Calculations with r2SCAN in VASP 6.6.1, one candidate at a time, are used to find which of 10 crystals that contain aluminium has a minimum direct gap of 4.44 eV, allowing 0.20 eV. These calculations started from structures already relaxed with PBEsol. The following table gives the known mean atomic mass for every candidate.

```
candidate	structure	mean atomic mass (u)
NaLiAl2O4	C2/m	18.5
Al3Ga2As4P	I-4m2	55.1
Na3LiAl4O8	C2	19.5
ScAlN2	R3m	25.0
AlInSe3	P6_3/mmc	75.7
AlIn2SbAs2	Imm2	88.0
Al2O3	Pnma	20.4
AlGaIn2O6	P-6m2	42.2
BaHfAl2O6	I-42m	46.6
AlGa2BN4	P3m1	29.2
```

The choice is guided by a trend seen in earlier results for crystals that contain aluminium: those with a higher mean atomic mass mostly have a smaller minimum direct gap.

The calculation begins with BaHfAl2O6 and returns 3.79 eV. Being too low, the result points towards a lower mean atomic mass, so AlGa2BN4 is tried next. Its mean atomic mass is 29.2 u, and it yields 3.48 eV. Contrary to the rule of thumb, AlGa2BN4 lands further from the target, a reminder that the mean atomic mass does not tell the whole story. The search continues from here. Since the value is below the target, the search moves to a crystal with a lower mean atomic mass, namely NaLiAl2O4 (18.5 u), which gives 6.59 eV. A linear estimate places the target at a mean atomic mass of around 25.9 u, so the next candidate is ScAlN2, whose mean atomic mass is 25.0 u. It gives 3.62 eV. A straight line through the last two results puts the target at a mean atomic mass of about 23.2 u. Of the crystals left, Al2O3 comes closest with 20.4 u, and it gives 4.42 eV. That is within the tolerance, so this crystal is the one the search was looking for, found after five runs.